We want to find the thickness of a film with (010) faces at which the surface energy of HfPdSi (Pnma) reaches 2.343 J/m², within 0.002 J/m². We answer this with calculations using PBE in SIESTA 5.4.2. Only the following settings are possible for the runs: 3.9, 5.8, 7.8 and 9.7 Å.

The first result, at 9.7 Å, is 2.355 J/m². The search started at one end of the range, and the result was too high. That leaves only the settings on one side. I chose 5.8 Å for the next run. The result was 2.337 J/m². The target lies between the results at 5.8 Å and 9.7 Å. So the next run is at 7.8 Å, between the two. It gives 2.342 J/m². So the target of 2.343 J/m² is met within the tolerance. It took three runs.